For CeIr5 (P6/mmm), the density of states near the Fermi level depends on the pressure. Runs with r2SCAN in the unnamed plane-wave code are used to find where it equals 1.075 states/eV per atom, within 0.005 states/eV per atom. The settings open to calculation are 0, 5, 10, 15 and 20 GPa.

Starting at 0 GPa, we obtain 1.128 states/eV per atom. The opening run sat at one end of the range of settings. Its value is too high. This leaves only the settings on one side. The search continues with 10 GPa, which yields 1.073 states/eV per atom. This meets the target of 1.075 states/eV per atom within the tolerance. The search stops after two runs. The exact target of 1.075 states/eV per atom would lie at roughly 9.64 GPa, by interpolation between the runs.